In this example we ask at which pressure the band gap of Zn2SeS (R3m) reaches 2.082 eV, within 0.020 eV. We answer the question with calculations using r2SCAN in VASP. The available settings are limited to 0, 1.5, 3 and 4.5 GPa, and the answer must be sought among these.

To begin with, we try 0 GPa, and the result is 2.036 eV.

With the first run at an end of the range and its result too low, the remaining candidates lie on one side. 3 GPa is run next and gives 2.194 eV.

If we draw a straight line through the last two runs, it meets the target at roughly 0.9 GPa. We therefore take the nearest available setting, 1.5 GPa, and obtain 2.117 eV.

At this stage we have tried the neighbouring settings 0 GPa and 1.5 GPa. The target of 2.082 eV lies between their results, but neither falls within the tolerance, so the search stops here. The nearest result belongs to 1.5 GPa and equals 2.117 eV. A linear estimate places the target at roughly 0.9 GPa.